For Ni3PdGe4 (Pm), we looked for the pressure at which the lattice parameter a was 5.490 Å, give or take 0.003 Å. We ran PBE in VASP 6.6.1 at one setting after another. We restricted ourselves to 0, 1.5, 3, 4.5 and 6 GPa, because no calculations could be carried out at any other setting.

The first run, at 0 GPa, gave 5.505 Å. We were too high at this stage. Since pressure usually shortens the lattice parameters, we moved to 3 GPa, on the side that should correct this. That run gave 5.474 Å. We drew a straight line through the last two results. It crossed the target at about 1.5 GPa, so we ran the nearest available setting, 1.5 GPa, and got 5.489 Å. The value lay within the tolerance, and the search was complete after three runs.